The task is to find, among 13 sheets that contain selenium, a crystal whose minimum direct gap is 1.337 eV, within 0.050 eV. Each candidate is calculated in turn with r2SCAN+D3(BJ) as implemented in VASP. Values of the mean nearest-neighbour distance are already available for all candidates from earlier calculations and are summarized in the following table.

```
candidate,form,mean nearest-neighbour distance (Å)
In4TeSe2S,2 layers,2.6285
Ga2In2SeS3,single layer,2.3876
Sb4Te5Se,3 layers,2.9945
GaIn5Se4S2,2 layers,2.5504
WMoSe4,3 layers,2.5270
SnSe2,"turned 180°, Se over Se",2.7107
WSeS,single layer,2.4513
TeSeO6,single layer,1.8338
In2SeS,"parallel, S over a hollow",2.5834
GaInTeSe,2 layers,2.6335
In6Se5S,2 layers,2.6141
Pt2SnSe4S2,single layer,2.4651
Ga2TeSe,"turned 180°, Se over Ga",2.4963
```

In sheets that contain selenium, as earlier results show, those with a larger mean nearest-neighbour distance mostly have a smaller minimum direct gap. The search is directed accordingly.

1. We start with TeSeO6, which gives 3.427 eV.
2. This is too high, so a crystal with a larger mean nearest-neighbour distance comes next: In6Se5S, whose mean nearest-neighbour distance is 2.6141 Å. It gives 1.575 eV.
3. The last two results define a straight line that reaches the target at a mean nearest-neighbour distance of about 2.7144 Å. The nearest candidate still available is SnSe2, with 2.7107 Å, and its result is 1.331 eV.

With this result, the crystal sought has been found, after three runs in total.